We search 12 crystals that contain tellurium for a minimum direct gap of 2.572 eV. The tolerance is 0.100 eV. Candidates are calculated one after the other with PBE0@PBE in GPAW 26.7.0. The crystal structures were relaxed with PBEsol beforehand. The mean atomic mass is known for every candidate. It is listed below.

| candidate | structure | mean atomic mass (u) |
|---|---|---|
| Sr2TeSeO6 | Pm | 47.78 |
| Cd2TeSe | R3m | 107.85 |
| Ca4Te3Se | Pm-3m | 77.76 |
| Li2ZrTeO6 | R3 | 32.87 |
| Mg7ZnTe2Se6 | Amm2 | 60.28 |
| ZrHfTeO3 | Pmm2 | 74.22 |
| MgCd2Te3 | Imm2 | 105.32 |
| Zn3CdTe4 | Cm | 102.37 |
| Zn3Te2Se | I-4m2 | 88.39 |
| MgZnTe2 | R3m | 86.22 |
| Mg3TeC | Pm-3m | 42.51 |
| MgZnTe2 | Cm | 86.22 |

This trend holds for crystals that contain tellurium in earlier results: a higher mean atomic mass mostly means a smaller minimum direct gap. It guides the next choice. A first calculation, for Li2ZrTeO6, gives 5.872 eV. Too high, so a crystal with a higher mean atomic mass is tried: MgCd2Te3, at 105.32 u, which gives 2.668 eV. This crystal is the one sought, and the search stops.